The question is at which biaxial strain in the (10-10) plane the mean nearest-neighbour distance of KIn9CoNi (P-6m2) reaches 2.782 Å, within 0.002 Å. Calculations with PBEsol in VASP 6.6.1 answer it. The permitted settings are -2.4, -1.2, 0, +1.2 and +2.4 %. Runs at other settings are not possible.

The first run, at 0 %, gives 2.774 Å. It is known that stretching a crystal usually moves its atoms apart. The value reached so far is too low. The next run therefore uses +1.2 %. Its result is 2.782 Å. This lies within the tolerance, and the search ends.